# Screening crystals of space group Amm2 that contain boron by formation energy

The aim was to find which of 8 crystals of space group Amm2 that contain boron had a formation energy of -0.42 eV/atom, within 0.01 eV/atom. The formation energy was calculated for one candidate at a time with r2SCAN in VASP. The mean atomic mass of each candidate was already known and is listed below.

```
candidate     mean atomic mass (u)
Lu2AlGaB8                     44.4
VCrB2                         31.1
Ta3B2C                        96.1
Ti6BC3                        33.4
AlIn2BSb2As2                  82.6
VMoB2                         42.1
VWB2                          64.1
K3Ta2NbB2O12                  39.3
```

Earlier data on crystals of space group Amm2 that contain boron linked a higher mean atomic mass with a higher formation energy in most cases. This relation, limited to crystals of space group Amm2 that contain boron, directed the search. First, VMoB2 was calculated. Its formation energy came out as -0.73 eV/atom. Below target, so the search moved to a higher mean atomic mass: Lu2AlGaB8 (44.4 u) gave -0.42 eV/atom. With this result inside the tolerance, the crystal was identified and no further candidates were examined. The search used two runs.